The question addressed here is what thickness of a hydrogen-capped film with (110) faces gives SiGe (zinc blende) an electron affinity of 3.694 eV, within 0.030 eV. It is answered by a sequence of LDA calculations in the unnamed plane-wave code. Calculations are available only at the following settings: 3.9, 7.9, 11.8 and 15.7 Å.

The search begins at 7.9 Å, where the result is 3.539 eV.

As the result falls short of the target and the direction of change is not yet known, a further run follows at 3.9 Å, giving 3.010 eV.

The change went the wrong way. The setting is therefore moved to the other side, to 11.8 Å, where the result is 3.696 eV.

With this result inside the tolerance, the search is complete after three runs.